We searched 13 crystals of space group P-6m2 that contain tin for one with a maximum zone-centre phonon frequency without LO shift of 274 cm⁻¹ (within 9 cm⁻¹). Candidates were calculated one after another with PET-OMat-S in UPET. The candidates and their already known mean atomic masses were as follows.

```
candidate    mean atomic mass (u)
Y2NiSnS6                     54.8
Al2Ni7Sn2                    63.8
KSnAsCl2                     60.7
CoCu2Sn                      76.2
ScMn6Si3Sn3                  62.7
InCuSn2                     103.9
Cu2SnSb                      91.9
Ta6GaSn                     159.3
In2AgAuSn2                  128.7
V3Mn3Sn2                     69.4
Cu2PdSn                      88.1
Zr6GaSn                      92.0
MgSnN2                       42.8
```

The choice followed earlier results for crystals of space group P-6m2 that contain tin, in which a higher mean atomic mass was mostly accompanied by a lower maximum zone-centre phonon frequency without LO shift. A first calculation for In2AgAuSn2 gave 123 cm⁻¹. Too low. The next candidate, Cu2PdSn, had a lower mean atomic mass of 88.1 u and came out at 261 cm⁻¹. This was too low, so a crystal with a lower mean atomic mass came next: CoCu2Sn, whose mean atomic mass is 76.2 u. It gave 277 cm⁻¹. This crystal met 274 cm⁻¹, which ended the search after three runs.